This search looks for the biaxial strain in the (100) plane that brings the volume per atom of Si3Ge3N8 (C2) to 10.150 Å³ within 0.010 Å³. All runs use PBEsol in VASP. We can run the calculations at -3, -2, -1 and 0 %, and at no other settings.

The search begins at 0 %, which gives 10.422 Å³.

So far the result is too high. It is known that stretching a crystal usually gives it more volume. Following this, the search moves to −1 % and obtains 10.333 Å³.

The linear estimate through the last two points is about −3.1 %. At −3 %, the nearest setting available, the result is 10.152 Å³.

Being within the tolerance, this result concludes the search.